## Searching crystals that contain nitrogen for a chosen effective electron mass

The goal is a crystal with an effective electron mass of 0.205 mₑ, within 0.007 mₑ, from a pool of 10 crystals that contain nitrogen. Calculations with optB88-vdW, run in CP2K, check the candidates one by one. The structures themselves come from an earlier relaxation with PBE. Each candidate's minimum direct gap has been calculated before. The values are as follows.

| candidate | structure | minimum direct gap (eV) |
|---|---|---|
| Al3Ga3As5N | Pmm2 | 0.53 |
| Al2GaB2N5 | R3m | 3.50 |
| ScGaBN3 | P3m1 | 2.40 |
| Zr3Hf3N8 | Imm2 | 0.94 |
| Sc2Ga2InN5 | R-3m | 1.41 |
| Sc5InN6 | Cmmm | 0.56 |
| InBN2 | R3m | 0.82 |
| HfGe5N8 | I-4 | 1.16 |
| Si3Ge3N8 | R3 | 2.96 |
| GaInBN3 | P3m1 | 0.77 |

Earlier results for crystals that contain nitrogen show that those with a larger minimum direct gap mostly have a larger effective electron mass. This guides the choice of the next candidate.

1. The search starts with Sc5InN6, whose effective electron mass turns out to be 0.285 mₑ.
2. The result is too high. Aiming lower, we pick a candidate with a smaller minimum direct gap, namely Al3Ga3As5N with 0.53 eV, and obtain 0.198 mₑ.

This crystal meets the target, and the search stops here.